Which of 13 crystals of space group I4/mmm has a minimum direct gap of 2.00 eV, within 0.10 eV? The minimum direct gap is calculated with PBE in CP2K, one candidate at a time. Previously calculated formation energy per candidate:

```
candidate    formation energy (eV/atom)
Sc2AlN3                           -1.65
NaAgS                             -0.62
Na2HgSe2                          -0.76
SrLi2Ta2O7                        -2.88
Na4CaTe2Cl2                       -1.40
Zr2Pb3O7                          -2.14
Ba2HfO4                           -3.20
Sc2GaN3                           -1.30
SnPb4S5                           -0.53
SnPb4Se5                          -0.54
Li2Nb2PbO7                        -2.30
Li2Ta2PbO7                        -2.52
RbAgS                             -0.69
```

Within crystals of space group I4/mmm, earlier results suggest that a higher formation energy mostly means a smaller minimum direct gap. Candidates picked with that in mind. Started with Na4CaTe2Cl2. Its minimum direct gap comes out at 1.32 eV. That is below the target. Moved to a lower formation energy with Zr2Pb3O7, at -2.14 eV/atom. Result: 2.03 eV. Match found: this is the crystal that was looked for. Search closed.